The minimum direct gap of crystals that contain rubidium and the search for a match

Which of 12 crystals that contain rubidium comes to a minimum direct gap of 1.0 eV, within 0.1 eV, is found by calculating the candidates one after another with LDA in Quantum ESPRESSO 7.5. The atomic positions and cell shapes come from an earlier relaxation with PBE, a different method from the one used for the values themselves. The following table shows the mean atomic mass of each candidate, a property available before the search begins.

```
candidate             mean atomic mass (u)
RbNaH2O2 (Pm)                        23.75
CsRbSnBr2Cl4 (I-4m2)                 70.97
Rb5ICl4 (P4/mmm)                     69.60
RbBrO3 (R3m)                         42.67
Rb6AlGaO6 (Cm)                       50.39
Rb2PdC2 (P-3m1)                      60.28
Rb2PtC2 (P-3m1)                      78.01
Rb6AlTlO6 (Cm)                       60.01
Rb3NbO8 (I-42m)                      39.78
Rb2PdCl6 (Fm-3m)                     54.45
RbAlSiO4 (P6_3)                      29.22
Rb6ScAlO6 (Cm)                       48.62
```

For crystals that contain rubidium, earlier results suggest a useful rule: where the mean atomic mass is higher, the minimum direct gap is mostly smaller. This helps decide which candidate to try.

Starting with Rb3NbO8, we find a minimum direct gap of 2.9 eV. The last result lies above the target, which calls for a higher mean atomic mass. The candidate Rb5ICl4, at 69.60 u, yields 3.5 eV. The rule of thumb does not hold for Rb5ICl4, whose result moved away from the target. Other things besides the mean atomic mass matter, so the search continues. To bring the value down toward the target, we take Rb2PtC2, with a higher mean atomic mass of 78.01 u. Its result is 1.0 eV. That result lies within the tolerance, which makes this crystal the one being sought. The search ends after three runs.